# Matching a wanted formation energy within crystals that contain zirconium

Using VASP 6.6.1 with PBEsol, we calculate the formation energy of 16 crystals that contain zirconium one by one until one comes to -3.2030 eV/atom, within 0.1000 eV/atom.

The table lists the volume per atom for each candidate, taken from earlier calculations.

| candidate | volume per atom (Å³) |
|---|---|
| ZrHfTi2O8 (I-4m2) | 12.085 |
| ZrTiPb2O6 (I4/m) | 12.980 |
| Zr4Ni4Si3Ge (Pm) | 14.769 |
| BaSrZrSnO6 (P4_2/mmc) | 14.045 |
| ZrRuBi (P-62m) | 19.675 |
| ZrSiSe (P4/nmm) | 17.984 |
| ZrTaC2 (Imma) | 11.755 |
| SrZrPd2Bi2 (R3m) | 24.848 |
| ScZrGa2 (Pmmm) | 18.086 |
| ZrWSi2 (Pmmm) | 15.754 |
| Li2ZrMoO4 (P-6m2) | 9.809 |
| Zr4Nb2C3N3 (P3m1) | 11.739 |
| Zr3W2Si3 (P6_3/mcm) | 16.671 |
| Zr2TiNbO8 (I-4) | 10.791 |
| ZrRuWN3 (P-6) | 11.138 |
| ScZrPd4 (F-43m) | 16.796 |

Candidates are chosen using a trend seen in earlier results for crystals that contain zirconium. Those with a larger volume per atom mostly show a higher formation energy. The calculation for ZrRuBi, the first candidate, yields a formation energy of -0.1441 eV/atom. Since the value is above the target, we turn to Zr2TiNbO8, with a smaller volume per atom of 10.791 Å³. It returns -3.1772 eV/atom. The result is close enough to -3.2030 eV/atom, and this crystal completes the search.